Search over strain along [0001] under uniaxial stress for a given volume per atom of Ga3InSe3S (P3m1)

This search varies the strain along [0001] under uniaxial stress for Ga3InSe3S (P3m1). The target volume per atom is 25.23 Å³, within 0.02 Å³. Each run is a calculation with r2SCAN+rVV10 in the unnamed plane-wave code. Only the settings 0, +0.5, +1 and +1.5 % can be computed.

Start at 0 %. The run gives 25.03 Å³. The value so far is too low. Since stretching a crystal usually gives it more volume, the next setting is +0.5 %. It gives 25.13 Å³.

A linear estimate from the last two runs gives about +1.00 %. The run is made at +1 %, the nearest setting. Result: 25.24 Å³. This matches 25.23 Å³ within the tolerance. The search stops after three runs.